Finding a specified effective hole mass among crystals that contain iodine

The question is which of 10 crystals that contain iodine has an effective hole mass of 0.430 mₑ, within 0.080 mₑ. We calculate the effective hole mass for one candidate at a time, with PBE in Quantum ESPRESSO. Structural relaxation was done beforehand, with PBEsol.

Earlier calculations already give the band gap for every candidate. These values are collected in the following table.

| candidate | band gap (eV) |
|---|---|
| RbIF2 (R-3m) | 2.52 |
| NaAg3I4 (P-43m) | 1.81 |
| LaSc2S4I (P4/mmm) | 0.76 |
| TlBiI4 (Cmmm) | 0.83 |
| Cs2GePbI6 (Fm-3m) | 0.80 |
| CsIF2 (R-3m) | 2.50 |
| TaCu3As2I2 (Cmm2) | 0.46 |
| Ag5PS4I2 (Amm2) | 1.04 |
| Na2IBrO6 (P2_1) | 3.94 |
| Na4IBr3O12 (R3) | 4.20 |

Among crystals that contain iodine, a larger band gap mostly goes with a larger effective hole mass, as earlier results show. We use this to choose which candidate to calculate. The first calculation, for CsIF2, gives 1.886 mₑ. That is too high, so a crystal with a smaller band gap is next: Ag5PS4I2, with a band gap of 1.04 eV. It gives 0.921 mₑ. We are above the target and go to a smaller band gap: the calculation for TaCu3As2I2, with a band gap of 0.46 eV, yields 0.424 mₑ. That meets the target of 0.430 mₑ, so the search stops with this crystal.